# Adjusting the biaxial strain in its plane to reach a target band gap in LiBr (single layer)

We look for the biaxial strain in its plane at which LiBr (single layer) has a band gap of 5.244 eV. A result within 0.010 eV of this counts as a match. All runs use PBEsol in Quantum ESPRESSO 7.5. Before we look for an answer, keep in mind that calculations can only be run at a fixed set of settings, namely 0, +0.8, +1.6 and +3.2 %.

As a starting point we choose 0 %, and the calculation gives 5.343 eV.

With +1.6 %, the next run gives 5.242 eV. We chose this setting because the first run, made at one end of the range, gave a value that was too high, which leaves only the settings on one side.

This is within the tolerance, so we stop. In total the search needed two runs.